**Crystals that contain nitrogen: selection of a crystal with a given elastic constant C44**

A crystal with an elastic constant C44 of 169.0 GPa, within a tolerance of 5.0 GPa, is sought among 10 crystals that contain nitrogen. Calculations are performed one crystal at a time, with vdW-DF-cx in SIESTA.

For each candidate, the formation energy has been obtained in earlier calculations. These values are listed here.

```
candidate	formation energy (eV/atom)
ZnGeN2 (R3m)	-0.34
ScInN2 (R-3m)	-1.22
InB3N4 (P-43m)	-0.56
Sc2AlGaN4 (P4/mmm)	-1.57
Si3N4 (Fd-3m)	-1.30
HfWN2 (P-6m2)	-1.19
Sc2AlInN4 (P4/mmm)	-1.48
Al2PN (R3m)	-0.78
HfMoN2 (P-6m2)	-1.25
Cu2CN2 (I4/mmm)	0.35
```

Earlier results for crystals that contain nitrogen show that those with a higher formation energy mostly have a lower elastic constant C44. This is used to guide the choice of candidates.

Starting with Al2PN, a value of 49.9 GPa was obtained.

As the last result is too low, Sc2AlGaN4, with a lower formation energy (-1.57 eV/atom), was calculated next and gave 167.9 GPa.

The value falls within the tolerance, so the search was stopped at this crystal.